Finding the thickness of a film with (11-20) faces that gives ZnCdTe2 (P3m1) the desired minimum direct gap

This section follows a search for the thickness of a film with (11-20) faces that brings the minimum direct gap of ZnCdTe2 (P3m1) to 2.041 eV, with a tolerance of 0.030 eV, based on LDA runs in SIESTA 5.4.2. Each structure entered these calculations after a prior relaxation with r2SCAN. Runs are available at 6.6, 8.8, 11 and 13.3 Å and at no other settings, which means the setting in question can only be one of these.

Starting at 11 Å, the calculation gives 1.598 eV. This is too low, and since one run alone does not show which way to go, a second run is made at 13.3 Å, giving 1.451 eV. Having gone the wrong way, the search continues on the other side, at 8.8 Å, with a result of 1.831 eV. The result moved toward the target without reaching it, so the search goes on to 6.6 Å, where the value is 2.031 eV. This satisfies the tolerance, and the search is complete.